### Finding the thickness of a film with (100) faces at which SnO2 (rutile) reaches a given electron affinity

We wish to determine the thickness of a film with (100) faces for which SnO2 (rutile) has an electron affinity of 6.28 eV, allowing a tolerance of 0.01 eV. Each trial is a calculation with r2SCAN, carried out in VASP. Runs may be carried out at 4.8, 7.3, 9.7 and 12.1 Å, and at no other settings.

The calculation at 4.8 Å, our starting point, gives 6.07 eV.

The first run was placed at one end of the range of settings, and its result came out too low. Only settings on one side are left to try, so the search moves to 9.7 Å, which gives 6.28 eV. The result therefore meets the target within the tolerance. In total, two runs were needed.